Matching a desired formation energy within a set of crystals of space group C2

The question here is which of 12 crystals of space group C2 has a formation energy of -0.76 eV/atom, to within 0.08 eV/atom. I calculated the formation energy of the candidates one after another with PBE, using ABINIT 10.8.3. The following table gives the previously calculated volume per atom for each candidate.

```
candidate      volume per atom (Å³)
TiGe2O6                       16.06
Mg2C2S3O3                     18.63
Si2GeO6                       13.63
Mg2Te3C2O3                    24.40
Si2SnO6                       14.85
TiSi2O6                       15.35
Ti2GeO6                       18.20
Zr2GeO6                       21.71
Na2BiSbO4                     16.14
Na2AlInSi4O12                 11.21
Y2TaNbO8                      12.55
Mg2Se3C2O3                    20.62
```

The choice of candidates was guided by earlier results for crystals of space group C2, in which a larger volume per atom was mostly accompanied by a higher formation energy.

My first calculation was for Mg2C2S3O3, giving -1.08 eV/atom. The result lies below the target, which calls for a larger volume per atom. I took Mg2Se3C2O3, at 20.62 Å³, and its calculation gave -0.94 eV/atom. A straight line through the last two results puts the target at a volume per atom of about 23.18 Å³. Of the remaining candidates, Mg2Te3C2O3 comes closest, at 24.40 Å³, and it gave -0.73 eV/atom. With this result inside the tolerance, I identified this crystal as the one sought.